We look for the pressure that brings the mean nearest-neighbour distance of ZrHfSnO6 (P3m1) to 2.1930 Å (tolerance 0.0010 Å), calculating with PBE in VASP. The available settings are 0, 2.5, 5 and 7.5 GPa, and no others.

A first run at 7.5 GPa comes out at 2.1802 Å. We are too low at the moment. Since pressure usually brings the atoms closer together, 5 GPa is the sensible next step. It comes out at 2.1868 Å. A straight line through the last two runs reaches the target at about 2.7 GPa. The nearest available setting is 2.5 GPa, which gives 2.1936 Å. This meets the target, and we stop.